Thickness of a film with (110) faces required for a chosen work function in BeCo2Si (Heusler)

Using VASP 6.6.1 at the PBEsol level, we searched for the thickness of a film with (110) faces giving BeCo2Si (Heusler) a work function of 5.194 eV, within 0.004 eV. The settings open to us are limited to 3.8, 5.6, 7.5 and 9.4 Å.

At 5.6 Å the result is 5.133 eV. That is too low, and one run does not show which way to go, so we tried 3.8 Å next, which gives 5.006 eV.

The result moved away from the target, so the next run is at 9.4 Å, in the opposite direction, giving 5.194 eV. That falls within the tolerance, which ends the search after three runs.